**Finding the share of Cl replaced by Br that gives K2WCl6 (Fm-3m) a chosen volume per atom**

The question here is at which share of Cl replaced by Br the volume per atom of K2WCl6 (Fm-3m) reaches 32.02 Å³, within 0.20 Å³. We answer it with calculations using PBE in CP2K. Keep in mind that runs exist for 0, 33.3, 50, 83.3 and 100 % only.

Starting at 100 %, we obtain 32.61 Å³. With the first run at the edge of the range and its value too high, there is just one direction left. We continue with 83.3 % and obtain 31.91 Å³. This meets the target within the tolerance. In total the search took two runs.